The aim is to find the pressure at which the lattice parameter a of Zn4TeSe2S (Pmm2) reaches 4.0384 Å, within 0.0040 Å. Calculations with WC in SIESTA answer this. The available runs cover the settings 0, 1, 2 and 4 GPa. No other setting can be run.

The search begins at 0 GPa, which gives 4.0506 Å. The last result was too high. The correction follows from the fact that pressure usually shortens the lattice parameters. The next run was made at 1 GPa. This gave 4.0302 Å. The target of 4.0384 Å is not reached within the tolerance by any available setting. It lies between the results for 0 GPa and 1 GPa, which are neighbours in the range. The result for 1 GPa is nearer, at 4.0302 Å. A linear estimate puts the target at about 0.6 GPa.